The task is to find which of 13 films with (100) faces has a band gap of 1.918 eV, within 0.100 eV. The band gap is calculated for one candidate at a time with PBE in VASP 6.6.1.

From previous calculations, the following values of the mean nearest-neighbour distance are known for the candidates.

```
candidate       crystal structure                     film  mean nearest-neighbour distance (Å)
CoNiPt(100)                  Imm2                    6.6 Å                               2.4753
CdPbTe2(100)               Pmn2_1                    9.1 Å                               2.9979
NaTaO3(100)                  Cmcm                   14.4 Å                               1.9799
Ga4InP5(100)                 Imm2                    4.0 Å                               2.3321
KLi2PS4(100)                I-42m                    9.8 Å                               2.3069
Zr2Al3Ir3(100)                  –   8 Å, Ir at the surface                               2.5612
CuAu2Pt3(100)                C2/m                   17.3 Å                               2.7095
Si3Pb2C5(100)                  C2                    3.7 Å                               1.8721
Ga3Sb2P(100)                I-4m2                    6.3 Å                               2.5372
LiAl3(100)                 I4/mmm                   10.1 Å                               2.8031
AlGaO3(100)                     –  12 Å, Al at the surface                               1.8619
Ag3BrCl2(100)                Immm                    8.0 Å                               2.6637
YAlGaN3(100)                 P2_1                   15.3 Å                               1.9513
```

Among films with (100) faces, a larger mean nearest-neighbour distance has in earlier results mostly gone with a smaller band gap, and the selection is made accordingly. First, CdPbTe2(100) was calculated, giving 0.840 eV. The value lies below the target. The next calculation was for CuAu2Pt3(100), which has a smaller mean nearest-neighbour distance (2.7095 Å), and the result was 0.000 eV. Against expectation, CuAu2Pt3(100) gave a result further from the target. The mean nearest-neighbour distance does not account for everything, and the search goes on. As the value is too low, the search moved to a smaller mean nearest-neighbour distance, choosing KLi2PS4(100) (2.3069 Å). The calculation gave 2.581 eV. The straight line through the two latest results met the target at a mean nearest-neighbour distance of about 2.4103 Å, and CoNiPt(100), at 2.4753 Å, was the nearest candidate left. It gave 0.000 eV. A linear estimate from the last two results placed the target at a mean nearest-neighbour distance of about 2.3502 Å. The nearest candidate left was Ga4InP5(100) (2.3321 Å), which gave 1.916 eV. The result matches the target of 1.918 eV, so this is the crystal that was looked for. The search took five runs.